The task is to find, among 11 crystals of space group Pmma, a crystal whose mean nearest-neighbour distance is 2.275 Å, with a tolerance of 0.030 Å. Each candidate is calculated in turn using r2SCAN in the unnamed plane-wave code.

The candidates, with their known mean atomic mass, are listed in the following table.

| candidate | mean atomic mass (u) |
|---|---|
| ZnCdGeO4 | 44.92 |
| VPt | 123.01 |
| AlCuPd2 | 75.84 |
| NbVS4 | 45.35 |
| Pt2SiGe | 122.72 |
| ZnCdSnO4 | 51.50 |
| TiPd | 77.14 |
| ZnCdPbO4 | 64.14 |
| FeNi | 57.27 |
| YTaO4 | 55.64 |
| CoW | 121.39 |

Among crystals of space group Pmma, a higher mean atomic mass has mostly gone together with a larger mean nearest-neighbour distance in earlier results, and this is used to choose among the candidates.

The first candidate is ZnCdGeO4, whose mean nearest-neighbour distance comes out as 1.946 Å.

As the result lies below the target, the next choice is TiPd, with a higher mean atomic mass of 77.14 u. It gives 2.722 Å.

Assuming a straight line through the last two results gives an estimated mean atomic mass of 58.58 u. Of the candidates still open, FeNi, with 57.27 u, is closest. It gives 2.470 Å.

The result is above the target. We therefore move to a lower mean atomic mass and take NbVS4 (45.35 u), which gives 2.257 Å.

The result fits the target, so this is the crystal in question. In all, four runs were made.